## Locating a target surface energy among films with (010) faces

Calculations with PBEsol in VASP, one candidate at a time, are to find which of 11 films with (010) faces has a surface energy of 0.300 J/m² within 0.070 J/m². For each candidate the mean nearest-neighbour distance is known from earlier calculations and appears in the following table.

| candidate | crystal structure | film | mean nearest-neighbour distance (Å) |
|---|---|---|---|
| CoNiSiGe(010) | P2_1/m | 4.9 Å | 2.25 |
| YSc2InN4(010) | C2/m | 4.9 Å | 2.19 |
| ScInN2(010) | Pmc2_1 | 18.3 Å | 2.09 |
| GaIn2As2P(010) | Imm2 | 6.2 Å | 2.52 |
| PdPtSi(010) | C2/m | 5.9 Å | 2.40 |
| RuTe2(010) | Pnnm | 16.0 Å | 2.58 |
| AlInAsP(010) | Pm | 18.4 Å | 2.44 |
| InNi2Sb(010) | Pmn2_1 | 18.3 Å | 2.54 |
| PdSi(010) | Pnma | 3.4 Å | 2.33 |
| CsRb(010) | P2_1/m | 21.0 Å | 4.95 |
| Pt2Si(010) | Pnma | 5.5 Å | 2.37 |

Earlier results for films with (010) faces show that those with a larger mean nearest-neighbour distance mostly have a lower surface energy. The choice of candidate follows this rule.

1. For InNi2Sb(010), the first candidate, the surface energy comes out as 1.233 J/m².
2. Since the result is too high, RuTe2(010) is taken next, with its larger mean nearest-neighbour distance of 2.58 Å. It gives 1.173 J/m².
3. Since the result lies above the target, the next candidate should have a larger mean nearest-neighbour distance. The choice is CsRb(010) (4.95 Å), giving 0.080 J/m².

The results so far, together with the rule that guided the search, place the mean nearest-neighbour distance of the wanted crystal between 2.58 Å and 4.95 Å, yet no untried candidate falls in that interval. The closest result, 0.080 J/m², belongs to CsRb(010), and the search ends here after three runs.